Target mean nearest-neighbour distance of CdS (rock salt): scan over biaxial strain in the (001) plane

The mean nearest-neighbour distance of CdS (rock salt) was to be brought to 2.616 Å, within 0.004 Å, by choice of the biaxial strain in the (001) plane. The runs used PBEsol in GPAW. No runs were possible between or beyond the listed settings, which were 0, +1.5, +3 and +4.5 %.

The search began at 0 %, which gave 2.696 Å. After the first run at an extreme setting gave a value that was too high, the search was limited to settings on one side. The result for +3 % was 2.639 Å. A linear estimate from the last two runs put the target at about +4.2 %. The run was made at +4.5 %, the nearest available, and gave 2.614 Å. This was close enough to 2.616 Å, and the search was closed after three runs.